For SiGe2Sn (C2/m), the biaxial strain in the (001) plane is sought at which the mean nearest-neighbour distance comes to 2.467 Å within 0.002 Å. The runs use PBE in Quantum ESPRESSO. Calculations are available only at the following settings: -2, -1, 0, +1 and +2 %.

The search begins at 0 %, with a result of 2.485 Å.

Because stretching a crystal usually moves its atoms apart and the value so far is too high, -2 % is the setting to try next. It gives 2.466 Å.

The result meets the target of 2.467 Å within the tolerance, so no further run is needed. The search took two runs.